My question here is simple: what biaxial strain in the (001) plane brings the density of ZnCd3Se2S2 (Pm) to 5.037 g/cm³, give or take 0.010 g/cm³? To find out, I ran SevenNet-0 calculations in SevenNet 0.13.0. Only the following settings could be computed: -2.4, -1.2, 0, +1.2 and +2.4 %.

My first run, at 0 %, gives 4.910 g/cm³. So far the value was too low. It is well established that stretching a crystal usually lowers its density, so the next setting to try was -2.4 %, and it gave 5.044 g/cm³. That is close enough to the target of 5.037 g/cm³, so the search ends after two runs. An interpolation between the runs suggests that exactly 5.037 g/cm³ is reached near -2.27 %.